# Tuning the volume per atom of ZrTa6C7 (R-3m) by biaxial strain in the (0001) plane

For ZrTa6C7 (R-3m), the biaxial strain in the (0001) plane is varied until the volume per atom is within 0.020 Å³ of 11.668 Å³. The runs use PET-OMat-S in UPET. The available settings are limited to -1.5, -0.75, 0, +0.75 and +1.5 %.

The search begins at 0 %, which gives 11.446 Å³. The value so far is too low. Since stretching a crystal usually gives it more volume, the next setting is +0.75 %, which gives 11.551 Å³. A straight line through the last two runs reaches the target at about +1.59 %. The nearest available setting is +1.5 %, which gives 11.658 Å³. With this result the target of 11.668 Å³ is met within the tolerance, after three runs in total.

The table lists the runs above in the sequence in which they were made.

```
strain (%)  volume per atom (Å³)
0                         11.446
0.75                      11.551
1.5                       11.658
```